At which share of P replaced by As does MnCoP (P-62m) attain a density of 8.09 g/cm³, within 0.05 g/cm³? The question was addressed by a series of PBE calculations in VASP. Runs can be carried out at 0, 33.3, 66.7 and 100 % and at no other settings.

At 0 %, the first calculation yielded 7.10 g/cm³. The first run was made at the extreme end of the available settings, and its result was too low. Only settings on one side therefore remain, and 66.7 % was taken next. It gave 7.79 g/cm³.

A straight line through the last two runs reaches the target at about 96 %. The nearest available setting, 100 %, gave 8.12 g/cm³. The target is thus reached at 100 %, with 8.12 g/cm³, after three runs.